## Searching crystals that contain palladium for a target transverse speed of sound

We searched 11 crystals that contain palladium for one with a transverse speed of sound of 1.698 km/s, within 0.050 km/s. Each candidate was calculated in turn with PET-OMat-S in UPET 0.3.1. The candidates and their mean nearest-neighbour distance, taken from earlier calculations, are given below.

| candidate | mean nearest-neighbour distance (Å) |
|---|---|
| NiPdGe (P3m1) | 2.448 |
| NaLiPd6 (C2/m) | 2.735 |
| AgPd2Sn2 (P3m1) | 2.741 |
| FeCo2Pd2 (C2/m) | 2.499 |
| FePdPt2 (Pmmm) | 2.667 |
| Co3NiPdPt (Pmm2) | 2.497 |
| Ni5Pd3Si2Ge6 (Pm) | 2.402 |
| TaPd3 (Cu3Au type) | 2.810 |
| Sr2Au3PdGe4 (I2_12_12_1) | 2.760 |
| NiPdB2 (Pmn2_1) | 1.974 |
| Pd2Ru2Si3Ge (Pm) | 2.450 |

We guided the choice by a trend seen in earlier results for crystals that contain palladium. Those with a larger mean nearest-neighbour distance mostly show a lower transverse speed of sound.

We began with Sr2Au3PdGe4, which gives 1.583 km/s. To raise the result, we chose NaLiPd6, whose mean nearest-neighbour distance is smaller (2.735 Å). This gives 2.022 km/s. To lower the result, we chose AgPd2Sn2, whose mean nearest-neighbour distance is larger (2.741 Å). This gives 1.679 km/s. The target is met by AgPd2Sn2, at 1.679 km/s.